To find a crystal with a band gap of 1.02 eV, within 0.04 eV, among 12 crystals of space group R3m that contain sulfur, we calculate the band gap of the candidates one by one, with PBE in VASP.

The following table shows the mean atomic mass, which is known for every candidate.

```
candidate   mean atomic mass (u)
VCu3Se3S                      64
NbAu3Se3S                    119
Zn7Se5S2                      65
KCrSeS                        51
Pb7Se3S4                     130
VCu3SeS3                      52
Zn5Cd2Te6S                    96
BeHgS2                        68
Zn4HgS5                       62
ZnCd3SeS3                     72
In4CdAs4S                     90
Pt3Sn2TeS                    140
```

In earlier results for crystals of space group R3m that contain sulfur, the mean atomic mass and the band gap mostly move in opposite directions: a higher mean atomic mass tends to come with a smaller band gap. This informs which candidate we take.

1. We start with Zn4HgS5, which gives 0.84 eV.
2. The value falls short, so we go to KCrSeS, whose mean atomic mass of 51 u is lower. We obtain 1.04 eV.

That matches the target of 1.02 eV, so this crystal is the one sought.